**Searching crystals that contain molybdenum for a wanted volume per atom**

Here is the question. Which of these 11 crystals that contain molybdenum has a volume per atom of 10.68 Å³, within 0.20 Å³? We calculate the volume per atom one candidate at a time, with PET-OMAD-S in UPET.

One thing is known in advance: the mean atomic mass. This table gives it for each candidate.

| candidate | structure | mean atomic mass (u) |
|---|---|---|
| TaMo4 | I4/m | 112.95 |
| NbMo2CN2 | P-6m2 | 54.14 |
| WMo5N6 | C2/m | 62.30 |
| Ta4MoC5 | C2/m | 87.98 |
| MoP | P6_3/mmc | 63.46 |
| MoSi4C5 | P3m1 | 26.83 |
| HfNb2Mo3N6 | P-6m2 | 61.35 |
| TaNbMo2As8 | P1 | 88.76 |
| MoP | WC type | 63.46 |
| VMoN2 | P-6m2 | 43.73 |
| Zn3MoN4 | Pm | 43.51 |

Earlier results for crystals that contain molybdenum show a trend. Those with a higher mean atomic mass mostly have a larger volume per atom. We use this to guide the choice. We start with TaNbMo2As8. The result is 17.14 Å³. Too high. We move to Zn3MoN4, whose mean atomic mass is lower at 43.51 u. That gives 12.27 Å³. Draw a straight line through the last two results. It puts the target at a mean atomic mass of about 28.74 u. Of the crystals left, MoSi4C5 comes nearest, at 26.83 u. It gives 10.79 Å³. This is close enough to 10.68 Å³. So this crystal is the one we wanted.